### Finding a target maximum gap near the Fermi level among point defects in crystals that contain selenium

Among 11 point defects in crystals that contain selenium, we look for one whose maximum gap near the Fermi level equals 0.496 eV, within 0.030 eV, calculating one candidate after another with PBEsol+D3 in SIESTA. Earlier calculations provide the following values of the distance to the site's neighbours for the candidates.

\begin{tabular}{lrrr}
\hline
candidate & crystal structure & defect & mean distance to neighbours (Å) \\
\hline
ZnCd3Se2S2 & R3m & 12.5\% Cl & 2.672 \\
GaIn3Se4 & – & 16.7\% Sn, sheet & 2.751 \\
MgCdSeS & R3m & 14.3\% Br & 2.781 \\
GaIn3Se2S2 & Pm & 25\% Br & 2.851 \\
MgCdSe2 & P6\_3mc & 25\% Br & 2.817 \\
Cd2TeSe & R3m & Zn-doped, cell of 28 atoms & 2.571 \\
Bi2SeO2 & I4/mmm & 25\% Ga & 1.929 \\
Mg3Se2S & P-3m1 & 8.33\% Al & 2.665 \\
Zn3Cd5Se4S4 & Cm & 10\% Ga & 2.402 \\
Zn2Hg2SeS3 & P3m1 & Sb-doped, cell of 32 atoms & 2.562 \\
Bi2Sb2Te2SeS3 & – & 12.5\% Si, sheet & 2.232 \\
\hline
\end{tabular}

The choice follows a trend in earlier results for point defects in crystals that contain selenium: where the distance to the site's neighbours is larger, the maximum gap near the Fermi level is mostly larger as well. A calculation on Bi2SeO2 with 25% Ga opens the search and returns 0.324 eV. The result lies below the target. We move to a larger distance to the site's neighbours and take Bi2Sb2Te2SeS3 with 12.5% Si (2.232 Å), which yields 0.504 eV. That identifies the crystal in question, which ends the search after two runs.